Target: lattice parameter c of Si7Sn5 (Cm) equal to 8.4709 Å, tolerance 0.0050 Å. Variable: share of Si replaced by As. Method: SevenNet-l3i5. Program: SevenNet. Runs are available only at the following settings: 0, 4.76, 7.14 and 14.29 %.

Starting at 14.29 %, the result is 8.5721 Å. The first run used a setting at one end of the available range and gave a value above the target. Only settings on one side remain. The next run uses 4.76 % and gives 8.5049 Å. The target has not yet been reached in the direction of the last step, so the setting is moved further, to 0 %. Result: 8.4720 Å. The result agrees with the target of 8.4709 Å within the tolerance. The search is complete after three runs.